### Selecting one of the crystals that contain nitrogen by effective hole mass

Which of 12 crystals that contain nitrogen has an effective hole mass of 0.588 mₑ, within 0.030 mₑ? I calculated the effective hole mass with r2SCAN in VASP, one candidate at a time. For each candidate, the band gap is already known from earlier calculations. I collect these values in the following table.

<table>
<tr><th>candidate</th><th>band gap (eV)</th></tr>
<tr><td>Y3Sc2GaN6 (P3m1)</td><td>0.734</td></tr>
<tr><td>Al2Ga3N5 (R3m)</td><td>2.785</td></tr>
<tr><td>GaInN2 (R3m)</td><td>0.521</td></tr>
<tr><td>Y6ScGaN8 (R-3m)</td><td>0.720</td></tr>
<tr><td>AlGaB2N4 (Pm)</td><td>4.448</td></tr>
<tr><td>YScBN3 (Pm)</td><td>1.281</td></tr>
<tr><td>Sc3Al2GaN6 (Pmm2)</td><td>1.338</td></tr>
<tr><td>Sc4InN5 (I4/mmm)</td><td>0.604</td></tr>
<tr><td>YAlGa2N4 (I-4)</td><td>2.465</td></tr>
<tr><td>Sc5InN6 (P4/mmm)</td><td>0.549</td></tr>
<tr><td>Y2ScGaN4 (R-3m)</td><td>0.990</td></tr>
<tr><td>ZrGe5N8 (R-3m)</td><td>1.252</td></tr>
</table>

Among crystals that contain nitrogen, earlier results show that those with a larger band gap mostly have a larger effective hole mass. I used this to guide the choice.

1. For the first candidate, AlGaB2N4, the effective hole mass is 0.793 mₑ.
2. Too high, so I looked for a smaller band gap and took YAlGa2N4 (2.465 eV). The result is 1.742 mₑ.
3. The result for YAlGa2N4 moved away from the target, against the rule of thumb, so the band gap is not all that counts. I continue the search. Since the result is too high, the next candidate has a smaller band gap. I chose GaInN2 (0.521 eV), which gives 0.189 mₑ.
4. A straight line through the last two results puts the target at a band gap of about 1.020 eV. Of the remaining candidates, Y2ScGaN4 comes nearest, at 0.990 eV. It gives 0.595 mₑ.

This meets the target: Y2ScGaN4 gives 0.595 mₑ, after four runs in all.